### Locating a desired value of ionisation energy among films that contain arsenic

Which of 15 films that contain arsenic comes to an ionisation energy of 5.06 eV, within 0.04 eV, was determined through successive PBE calculations in CP2K, one candidate per run. Values of the band gap from earlier calculations are available for all candidates and are given in the table.

| candidate | crystal structure | film | band gap (eV) |
|---|---|---|---|
| AlGa2In2As5(11-20) | R3m | 8.4 Å | 1.1 |
| KSn2AsBr2(11-20) | P-6m2 | 4.2 Å | 1.2 |
| AlAs(110) | zinc blende | 8.1 Å | 1.2 |
| AlGa4As5(010) | Cm | 4.1 Å | 1.7 |
| GaAlAs2(11-20) | R3m | 4.1 Å | 1.8 |
| Co2SbAsS2(001) | P2_1 | 11.5 Å | 0.3 |
| AlB2AsP2(11-20) | P3m1 | 3.5 Å | 1.5 |
| In5As4P(11-20) | R3m | 8.7 Å | 0.9 |
| Ga5AsP4(11-20) | R3m | 5.9 Å | 0.5 |
| Al4GaAs4P(11-20) | R3m | 8.0 Å | 1.2 |
| Al3AsP2(100) | Imm2 | 11.8 Å | 1.2 |
| Al3In2SbAs4(11-20) | R3m | 8.5 Å | 1.1 |
| Ga2AsN(11-20) | P3m1 | 7.3 Å | 0.6 |
| Ga2InAs2P(11-20) | P3m1 | 4.1 Å | 1.7 |
| Ga2SbAs(11-20) | R3m | 8.3 Å | 0.8 |

In earlier results for films that contain arsenic, the band gap and the ionisation energy mostly rise together, and this relation guided which candidate came next. Starting with In5As4P(11-20), the calculation gives an ionisation energy of 4.96 eV. This is too low, so a crystal with a larger band gap is taken next: AlGa2In2As5(11-20), with a band gap of 1.1 eV. It gives 5.04 eV. This crystal is therefore the one that was sought, and the search ended there.